Which of these 10 bismuth-doped crystals has a change in volume per atom of 1.1 %, give or take 0.2 %? One candidate at a time, PET-OMat-S calculations in UPET 0.3.1 answer that.

Earlier calculations give the distance to the site's neighbours of every candidate, listed below.

```
candidate  crystal structure                                                              defect  mean distance to neighbours (Å)
SrHfO3                I4/mcm                                          Bi-doped, cell of 40 atoms                            2.640
Mg2ZnO3                P-3m1                                          Bi-doped, cell of 48 atoms                            2.317
Si2Ge13Sn               P3m1                                          Bi-doped, cell of 48 atoms                            2.815
Hf3Ge3N8                 P-6                                          Bi-doped, cell of 28 atoms                            2.209
Si2GeSn                 P3m1                                          Bi-doped, cell of 36 atoms                            2.802
Y2Se2S                 P-6m2  Bi-doped, −1% biaxial strain in the (0001) plane, cell of 35 atoms                            2.836
Cd3TeS2                 P3m1  Bi-doped, −3% biaxial strain in the (0001) plane, cell of 24 atoms                            2.855
Al2CdS4               spinel                                          Bi-doped, cell of 28 atoms                            2.654
Si                      Cmcm                                          Bi-doped, cell of 60 atoms                            2.678
SiGe5N8                  I-4                                          Bi-doped, cell of 28 atoms                            2.166
```

To pick the next candidate, it helps that earlier results for bismuth-doped crystals show the change in volume per atom mostly falling as the distance to the site's neighbours rises: a larger distance to the site's neighbours tends to mean a smaller change in volume per atom. A first run on Bi-doped SiGe5N8 yields 4.8 %. To bring the value down, Bi-doped Si is next, as its distance to the site's neighbours is larger (2.678 Å). The result is 1.2 %. With that, the search is over, since this crystal meets the target within tolerance.